Our question is simple to state: what pressure brings the density of states near the Fermi level of K2TaCl6 (Fm-3m) to 0.72 states/eV per atom, to within 0.01 states/eV per atom? Calculations with RPBE in PySCF will tell us. The geometry of each crystal comes from an earlier relaxation with PBEsol, a separate method. Runs are available at 0, 0.5, 1 and 2 GPa and at no other settings.

The first run, at 0 GPa, gives 0.82 states/eV per atom.

The value from the first run, made at the end of the range, is too high. The remaining settings all lie on one side, so 0.5 GPa comes next. It yields 0.79 states/eV per atom.

From a linear estimate through the last two runs we get about 1.67 GPa, so we run at the nearest available setting, 2 GPa. It gives 0.72 states/eV per atom.

This is within the tolerance of the target, so the search ends here after three runs.

To close this part, the following table gathers all the runs in the order they were carried out.

<table>
<tr><th>pressure (GPa)</th><th>DOS within 0.2 eV of the Fermi level (states/eV per atom)</th></tr>
<tr><td>0</td><td>0.82</td></tr>
<tr><td>0.5</td><td>0.79</td></tr>
<tr><td>2</td><td>0.72</td></tr>
</table>